Search for the pressure that gives Hg2TeSe (R3m) the wanted mean nearest-neighbour distance

For Hg2TeSe (R3m), the pressure was sought at which the calculated mean nearest-neighbour distance equals 2.67 Å within 0.01 Å. All runs used PBEsol in VASP. At 0, 1.5, 3 and 6 GPa, and at no other setting, runs could be performed.

A value of 2.70 Å is obtained in the first run, at 0 GPa. Because pressure usually brings the atoms closer together, a result that is too high points to 3 GPa as the next setting. That run gives 2.65 Å. Next, 1.5 GPa is chosen as the available setting nearest to 1.8 GPa, where a straight line through the last two results meets the target. It gives 2.67 Å. Since this is within the tolerance, no further runs are needed, and the search is complete after three runs.